Finding the share of Ge replaced by C that gives Si4Ge5Sn (Imm2) its wanted shear modulus

We ask at which share of Ge replaced by C the shear modulus of Si4Ge5Sn (Imm2) reaches 141.7 GPa, within 4.0 GPa, and answer this with calculations using PET-OMAD-S in UPET 0.3.1. Only the settings 40, 60, 80 and 100 % enter the calculations, so the answer must come from among them.

The search starts at 40 %, where the result is 53.0 GPa. The initial run, at the extreme setting, undershoots. Since nothing lies further out, the search continues inward with 60 %, which returns 70.9 GPa. Still short of the target after a step in the right direction, the search proceeds to 100 % and finds 142.8 GPa. This meets the target of 141.7 GPa within the tolerance, so no further runs are needed. Interpolating between the runs, we expect exactly 141.7 GPa at about 99.4 %.